**Which thickness of a film with (010) faces brings BaSbBr (Fdd2) to the set mean nearest-neighbour distance**

This search looks for the thickness of a film with (010) faces that brings the mean nearest-neighbour distance of BaSbBr (Fdd2) to 3.0560 Å, within 0.0010 Å, using PW91 in SIESTA. Possible settings: 5.1, 7.7, 10.2 and 12.8 Å only.

First run at 5.1 Å gives 2.9924 Å.

The first run used an extreme setting and gave a value that is too low, so only settings on one side remain. Next is 10.2 Å, which gives 3.0561 Å. This is within the tolerance, so the search ends.